### Searching among crystals that contain nickel for a set value of effective electron mass

The goal is to find, among 17 crystals that contain nickel, a crystal with an effective electron mass of 0.688 mₑ. A deviation of 0.050 mₑ is accepted. The effective electron mass of each candidate is computed separately with PBEsol in VASP 6.6.1.

Earlier calculations provide one band gap per candidate. The table lists these values.

```
candidate              band gap (eV)
ScNiP (half-Heusler)             0.6
Hf2NiPtSn2 (R3m)                 0.6
Cs4NiPtH4 (P4/mmm)               0.3
ScNiAs (half-Heusler)            0.5
Rb2Ni3S4 (Fmmm)                  0.7
NiSiBi2O6 (R3)                   1.1
Hf2NiPtGe2 (R3m)                 0.8
Ti4NiPt3Ge4 (P-43m)              0.7
HfNiGe (half-Heusler)            0.6
HfTi3Ni4Sn4 (P-43m)              0.4
Ti2AlNi2Sb (R3m)                 0.5
Ti2NiPtGe2 (P-4m2)               0.3
Cs4NiPdSb4 (C2/m)                0.5
ZrHf3Ni4Sn4 (P-43m)              0.4
TiNiO3 (R3c)                     1.0
TiNiGe (half-Heusler)            0.6
Zr3TiNi4Sn4 (P-43m)              0.5
```

Earlier results indicate a rule for crystals that contain nickel. Those with a larger band gap mostly show a larger effective electron mass. The search relies on this rule.

The search begins with Ti2AlNi2Sb, which gives an effective electron mass of 0.836 mₑ. This is too high. A crystal with a smaller band gap is next: HfTi3Ni4Sn4, with 0.4 eV. It gives 0.670 mₑ. This crystal meets the requirement. The search ends after two runs.